Workflow record: strain normal to the plane of TiWSi4 (F222) controlled by biaxial strain in the (001) plane

For TiWSi4 (F222), the biaxial strain in the (001) plane was sought at which the strain normal to the plane equalled 0.53 % to within 0.10 %. The runs used PBE in CP2K. Runs were possible only at the following settings: -1.6, -0.8, +0.8 and +1.6 %.

The search began at +0.8 %, which gave -0.49 %. The run left the value too low. As a crystal that is stretched in a plane usually gets thinner across it, the setting was moved to -1.6 %, and the result was 1.03 %. Following a straight line through the last two points, the target was expected at about -0.81 %. The next run, at -0.8 %, gave 0.49 %. This was within the tolerance of the target, and the search ended after three runs.